We sought the biaxial strain in the (0001) plane at which Si3Ge (R3m) had a maximum zone-centre phonon frequency without LO shift of 493 cm⁻¹, within 2 cm⁻¹, and answered the question with LDA in CP2K. Only the settings -2, -1, 0, +1 and +2 % were open to calculation.

A first run was made at −2 %. It gave 522 cm⁻¹. The first run used the extreme setting at one end of the available range, and its value was already too high. Only settings on one side of it could therefore bring the value down, and the next run used 0 %, which gave 502 cm⁻¹. By a linear estimate through the last two points, the target lay at about +0.9 %. At +1 %, the nearest setting that could be used, the result was 492 cm⁻¹. The result was therefore close enough to the target of 493 cm⁻¹, and no further runs were made.